The lattice parameter b of Ba2TiSnO6 (Pmm2) is to be brought to 8.04 Å, within 0.01 Å, by adjusting the pressure. All runs use PBE in VASP. The admissible settings are limited to 0, 3, 6, 9 and 12 GPa.

The run at 0 GPa returns 8.17 Å. At this stage the result is too high. It is known that pressure usually shortens the lattice parameters. The search therefore moves to 3 GPa, where the value is 8.12 Å. A linear estimate from the last two results places the target near 7.8 GPa. At 9 GPa, the closest setting available, the value is 8.04 Å. The value is sufficiently close to the target of 8.04 Å, and the search is complete after three runs.